# A search among crystals of space group P-6m2 for a prescribed mean nearest-neighbour distance

We search 11 crystals of space group P-6m2 for one with a mean nearest-neighbour distance of 2.0027 Å within 0.0500 Å, calculating mean nearest-neighbour distance with r2SCAN in the unnamed plane-wave code for one candidate at a time.

The following table lists the known mean atomic mass of each candidate.

```
candidate  mean atomic mass (u)
K2ZnPbAs2                    83
Mo2P3                        57
Ni2SbAs                      79
Cd2BrCl3                     69
Ta2Nb3N5                     71
TlAgTe                      147
TaPbSe2                     137
KCdCO3F                      33
Ca3BiP                       72
TiTaN2                       64
WN2                          71
```

Candidates are ordered using a trend found earlier for crystals of space group P-6m2, in which a higher mean atomic mass mostly goes with a larger mean nearest-neighbour distance. For TlAgTe, the first candidate, the calculated mean nearest-neighbour distance is 3.0417 Å. This is above the target, so the next candidate has a lower mean atomic mass: Cd2BrCl3, with a mean atomic mass of 69 u. It gives 2.5692 Å. The next candidate, Mo2P3, has a lower mean atomic mass of 57 u, chosen because the last result was too high. Its result is 2.3232 Å. A linear estimate in mean atomic mass gives about 41 u. The best match left is KCdCO3F (33 u), with 1.7572 Å. The search concludes with a negative result. From the values obtained and the guiding rule, the mean atomic mass of the sought crystal is bounded by 33 u and 57 u. No untried candidate falls between these bounds. The closest result, 1.7572 Å, was obtained for KCdCO3F, after four runs in total.